For Ca6As2Br3Cl3 (P-4m2), the aim is a density of 3.647 g/cm³ within 0.030 g/cm³, reached by varying the share of Cl replaced by I. The runs use SevenNet-l3i5 in SevenNet. Runs can be carried out at 0, 33.3, 66.7 and 100 %, and at no other setting.

Starting at 33.3 %, the calculation returns 3.245 g/cm³. This value is too low, and a single run does not show which direction to take, so a second run is made at 100 %. It gives 3.664 g/cm³. The target of 3.647 g/cm³ is thereby met within the tolerance, and the search ends after two runs.